Target: a volume per atom of 12.4 Å³ for Cu2O (Pn-3m), with a tolerance of 0.1 Å³. The setting to vary is the pressure, and the calculations use r2SCAN in VASP. The settings available for the runs are 0, 5, 10, 15 and 20 GPa, and no others.

The search opens with a run at 0 GPa, which gives 12.9 Å³. So far the result is too high. We know that pressure lowers the volume per atom, so the next run uses 5 GPa. It gives 12.4 Å³. This is close enough to 12.4 Å³: 12.4 Å³ at 5 GPa, found in two runs.